ZrSi2GeO8 (C2/m): setting lattice parameter b by pressure

This search looks for the pressure at which the lattice parameter b of ZrSi2GeO8 (C2/m) comes to 5.9222 Å, to within 0.0020 Å. Rigid-ion Morse calculations, run in LAMMPS. Only 0, 2, 4, 6 and 8 GPa are open for calculation.

At 0 GPa the result is 5.9572 Å. As pressure usually shortens the lattice parameters, a value that is too high calls for a step toward 2 GPa. That run gives 5.9446 Å. The last two runs put the target at about 5.6 GPa on a straight line. The closest setting, 6 GPa, gives 5.9210 Å. That meets the target of 5.9222 Å within tolerance. Search closed after three runs.